Among 8 crystals of four elements, I'm looking for one whose band gap comes to 3.86 eV, within 0.10 eV. Method: PBE0@PBE in GPAW, one candidate per run. The crystal structures were relaxed with PBEsol beforehand. The mean atomic mass is already known for each candidate:

\begin{tabular}{lrr}
\hline
candidate & structure & mean atomic mass (u) \\
\hline
MgZnCd2Se4 & P222\_1 & 78.80 \\
LaTaSi2O8 & I-4m2 & 42.00 \\
Sr2SeSO6 & Pm & 38.23 \\
Sr2CaWO6 & Fm-3m & 49.52 \\
Li2TaNbO6 & Fm-3m & 38.37 \\
Mg3HgSeS3 & P3m1 & 56.08 \\
Zn3CdTe2S2 & Cmm2 & 78.48 \\
Zn4Te2SeS & Pm & 78.47 \\
\hline
\end{tabular}

Past results on crystals of four elements point one way. A higher mean atomic mass usually comes with a smaller band gap, and that helps decide what to try.

First candidate: Sr2SeSO6. Its band gap comes out at 5.99 eV.

That's too high, so next is a crystal with a higher mean atomic mass: Mg3HgSeS3, at 56.08 u. It gives 2.91 eV.

A linear estimate from the two most recent results suggests a mean atomic mass of approximately 50.57 u. The nearest remaining candidate is Sr2CaWO6, with 49.52 u, which yields 5.31 eV.

Nothing found after three runs. The goal was 3.86 eV, and the results point to a mean atomic mass somewhere between 49.52 u and 56.08 u. No candidate left to try sits in that range. The nearest value came from Mg3HgSeS3, with 2.91 eV.